Exercise: at which share of Ag replaced by K does the Poisson's ratio of AgCl (rock salt) reach 0.44, within 0.01? We answer this with calculations using PBEsol in Quantum ESPRESSO. Calculations are available only at 0, 25, 75 and 100 %.

We start at 75 %. The result is 0.30. This is too low. One run does not show which way to go. So a second run is made at 100 %. It gives 0.27. The value moved away from the target. We therefore try 0 % instead. It gives 0.43. This meets the target of 0.44 within the tolerance. The search took three runs.